**Search over pressure for a target density in NbSi3Ge2C2 (P3m1)**

Calculations with PBEsol in GPAW serve to locate the pressure at which NbSi3Ge2C2 (P3m1) reaches a density of 5.22 g/cm³, within 0.01 g/cm³. Only the settings 0, 2, 4 and 6 GPa were available for the runs.

A first run is made at 0 GPa and gives 5.01 g/cm³. So far the result is too low, and because pressure raises the density, the search moves to 2 GPa. There the calculation gives 5.09 g/cm³.

According to a straight line through the two latest runs, the target should be met near 5.2 GPa. The nearest setting, 6 GPa, gives 5.22 g/cm³. With 5.22 g/cm³ at 6 GPa, the target is met after three runs.